The target was a mean nearest-neighbour distance of 2.0760 Å, within 0.0009 Å, for BaSrSb4O12 (P2/m), to be reached by choosing the biaxial strain in the (001) plane. The calculations were done with PBE in VASP 6.6.1. No runs were possible at settings other than -2.25, -1.5, -0.75 and 0 %.

The first run, at 0 %, gave 2.0929 Å.

The value so far was too high. Since stretching a crystal usually moves its atoms apart, the next run used -0.75 %, which gave 2.0868 Å.

The straight line through the two latest points met the target at about -2.08 %. At -2.25 %, the nearest available setting, the result was 2.0754 Å.

This met the target within the tolerance. In all, three runs were made.

All runs described above are listed below in the order in which they were carried out.

| strain (%) | mean nearest-neighbour distance (Å) |
|---|---|
| 0 | 2.0929 |
| -0.75 | 2.0868 |
| -2.25 | 2.0754 |